This section searches for the volume per atom that brings the pressure of Ag (fcc) to 2.2 GPa, to within 0.6 GPa, using r2SCAN0 calculations in the unnamed plane-wave code. Only the settings 16.025, 16.366, 16.707, 17.389, 17.73 and 18.071 Å³ are available for runs.

The first run, at 16.366 Å³, gives 8.1 GPa. Here the value is too high, and a smaller volume means a higher pressure. This points to 17.389 Å³ as the next setting, which yields 2.1 GPa.

The result lies within the tolerance, and the search stops here. By interpolation between the runs, the setting for exactly 2.2 GPa is about 17.372 Å³.